Which biaxial strain in the (001) plane gives BaSrTi2O6 (P4mm) the wanted density

The question here is which biaxial strain in the (001) plane brings the density of BaSrTi2O6 (P4mm) to 5.691 g/cm³, within 0.008 g/cm³. I ran PET-MAD-S 1.6+D3(BJ) in UPET to find it. The available runs cover -0.8, 0, +0.8 and +1.6 % and nothing in between.

The run at +1.6 % comes out at 5.539 g/cm³. At this point the value was too low, and it is known that stretching a crystal usually lowers its density. Following that, I tried 0 %, which gave 5.639 g/cm³. By a linear estimate from the last two runs, the target lies near −0.83 %. I run the closest available setting, −0.8 %, and get 5.689 g/cm³. That is close enough, so no further runs were needed.